**Searching among crystals that contain yttrium for a particular degree of spin polarisation near the Fermi level**

The task: find among 11 crystals that contain yttrium one whose degree of spin polarisation near the Fermi level is 27.8 %, within 3.0 %. I worked through the candidates one at a time with PBE in Quantum ESPRESSO 7.5.

For each candidate, the volume per atom is known from earlier calculations. Here are the values.

| candidate | volume per atom (Å³) |
|---|---|
| Y2AlRuO6 (Fm-3m) | 11.1 |
| YVO3 (cubic perovskite) | 11.2 |
| YMn2Ge2C (P4/mmm) | 14.0 |
| YTiO3 (P6_3/mmc) | 12.9 |
| YFe2ReSi2 (Cmmm) | 15.0 |
| Y2AlFeO6 (Fm-3m) | 10.3 |
| YFeO3 (cubic perovskite) | 10.7 |
| YMnBi2 (I4/mmm) | 26.1 |
| BaYFeCuO5 (P4mm) | 13.2 |
| LaYFe2O6 (P4/mmm) | 11.2 |
| YTiO3 (R-3c) | 11.7 |

To pick the next candidate, I leaned on a pattern seen in earlier results for crystals that contain yttrium: where the volume per atom is larger, the degree of spin polarisation near the Fermi level is mostly lower.

The first candidate is LaYFe2O6, and its degree of spin polarisation near the Fermi level comes out as 60.4 %. That is too high, so next comes a crystal with a larger volume per atom: YFe2ReSi2, with 15.0 Å³. It gives 29.3 %. So this is the crystal the search was meant to find.